# Adjusting strain along [001] under uniaxial stress to reach a target band gap in ZrTi3O8 (C222)

The aim is to find the strain along [001] under uniaxial stress that brings the band gap of ZrTi3O8 (C222) to 2.202 eV, to within 0.004 eV. Each run is a calculation with PBE in VASP. Calculations are available only at -1, 0, +1 and +2 %.

A first run at -1 % yields 2.259 eV. At the first setting, which lies at the edge of the range, the value was too high. The search continues on the only side left, with 0 %, and the result is 2.231 eV. On a straight line through the last two runs, the target falls at roughly +1.0 %. The next run is therefore at +1 %, which gives 2.201 eV. This meets the target of 2.202 eV within the tolerance, which ends the search.